**Exercise: a search through crystals of space group Cmcm for a chosen Debye temperature**

Which of 11 crystals of space group Cmcm has a Debye temperature of 288.84 K, within 10.00 K? We calculate the Debye temperature with MACE-MPA-0 in MACE 0.3.16, one candidate at a time.

The table below lists the mean nearest-neighbour distance for each candidate, taken from earlier calculations.

<table>
<tr><th>candidate</th><th>mean nearest-neighbour distance (Å)</th></tr>
<tr><td>V3Mo</td><td>2.59</td></tr>
<tr><td>CdIrO3</td><td>2.09</td></tr>
<tr><td>YMgGe</td><td>2.88</td></tr>
<tr><td>NiCu2Sn</td><td>2.58</td></tr>
<tr><td>CoRuH3</td><td>1.67</td></tr>
<tr><td>BaCaTi2O6</td><td>2.12</td></tr>
<tr><td>Y2ZrO5</td><td>2.15</td></tr>
<tr><td>CsLuCdS3</td><td>2.73</td></tr>
<tr><td>Ba2SrO3</td><td>2.67</td></tr>
<tr><td>Li4SiO4</td><td>1.80</td></tr>
<tr><td>Mo3B</td><td>2.33</td></tr>
</table>

To choose the next candidate, we use a trend seen in earlier results for crystals of space group Cmcm: those with a larger mean nearest-neighbour distance mostly have a lower Debye temperature.

Our first run is for V3Mo, which gives 327.15 K.

The result is above the target. We therefore pick a crystal with a larger mean nearest-neighbour distance, Ba2SrO3 (2.67 Å), and get 285.84 K.

That meets the target of 288.84 K within the tolerance, so this is the crystal we wanted.